**Dependence of the lattice parameter c of AlSb (R-3m) on pressure**

For AlSb (R-3m), the pressure is sought that gives a lattice parameter c of 14.69 Å, with a tolerance of 0.02 Å. All runs use TPSS in VASP 6.6.1. The protocol allows calculations at 0, 2, 4 and 6 GPa and at no intermediate or further settings.

Run 1, at 4 GPa, gives 14.56 Å. At this stage the result is too low, and pressure usually shortens the lattice parameters. Setting 2 GPa is therefore run next. It gives 14.70 Å. The result agrees with the target of 14.69 Å to within the tolerance, so the search is complete after two runs. Interpolated between neighbouring runs, exactly 14.69 Å falls at about 2.14 GPa.